### A search among crystals that contain niobium for a chosen density

Calculations with PBE in VASP were made one candidate at a time to find which of 9 crystals that contain niobium had a density of 8.32 g/cm³, with a tolerance of 0.20 g/cm³. Already known for all candidates was the mean atomic mass, as shown in the following table.

| candidate | mean atomic mass (u) |
|---|---|
| KNaTaNbO6 (R3) | 43 |
| K8NbGaO8 (C2/m) | 34 |
| Li2Nb2PbO7 (I4/mmm) | 43 |
| BaSrNbO4 (I4mm) | 55 |
| Li2NbVO6 (Amm2) | 25 |
| ZrTi2NbB8 (Cmmm) | 31 |
| NbGeSnC (Pmm2) | 74 |
| TaNbN2 (Cm) | 75 |
| TiNbCo2Si2 (P2_1/m) | 52 |

For crystals that contain niobium, earlier work had found that the density tended to be higher when the mean atomic mass was higher. This served as a guide in choosing candidates.

For KNaTaNbO6, the first candidate, the density was 5.54 g/cm³. Since the result was too low, the search moved to BaSrNbO4, a crystal with a higher mean atomic mass of 55 u. Its value was 5.76 g/cm³. This was too low, so a crystal with a higher mean atomic mass was taken next: NbGeSnC, whose mean atomic mass was 74 u. It gave 5.93 g/cm³. The value lay below the target. The next candidate therefore had a higher mean atomic mass: TaNbN2, with 75 u, which gave 11.55 g/cm³. The search ended without a match. Taken together with the rule that had guided it, the results indicated that the desired crystal would have its mean atomic mass between 74 u and 75 u, yet none of the candidates still untried fell within that range. The nearest value obtained was that of NbGeSnC, at 5.93 g/cm³.